# Search among crystals of space group P3m1 for a given Fermi velocity

Among 16 crystals of space group P3m1, one is sought whose Fermi velocity lies within 0.2 ×10⁵ m/s of 2.9 ×10⁵ m/s. The Fermi velocity is obtained candidate by candidate from LDA (VWN) calculations in FLEUR. All structures used here had first been relaxed with PBE+D3(BJ).

The mean atomic mass of each candidate is already known and is listed below.

| candidate | mean atomic mass (u) |
|---|---|
| CdHgAsCl | 106 |
| VAsBr | 69 |
| TiSeS | 53 |
| HfTeS | 113 |
| TiTeSe | 85 |
| NbPBr | 68 |
| PtSeS | 102 |
| SnTeSe | 108 |
| AuSbPF | 92 |
| VAsCl | 54 |
| NbSbBr | 98 |
| PdTeSe | 104 |
| HfTeSe | 128 |
| Be2BiBr | 77 |
| Zn2BiBr | 105 |
| NbBiBr | 127 |

Within crystals of space group P3m1, earlier work shows that a higher Fermi velocity is mostly found together with a higher mean atomic mass, and candidates are chosen accordingly.

The first candidate is Zn2BiBr, with a Fermi velocity of 4.3 ×10⁵ m/s. The result exceeds the target. The next candidate is therefore TiTeSe, whose mean atomic mass is lower at 85 u, and it yields 3.8 ×10⁵ m/s. With the result above the target, VAsBr follows, having a mean atomic mass of 69 u, which is lower. Its result is 2.2 ×10⁵ m/s. From the last two results, a linear estimate suggests a mean atomic mass of about 76 u. The remaining candidate nearest to this is Be2BiBr (77 u), giving 3.1 ×10⁵ m/s. The result falls within the tolerance of the target, so this is the crystal being sought.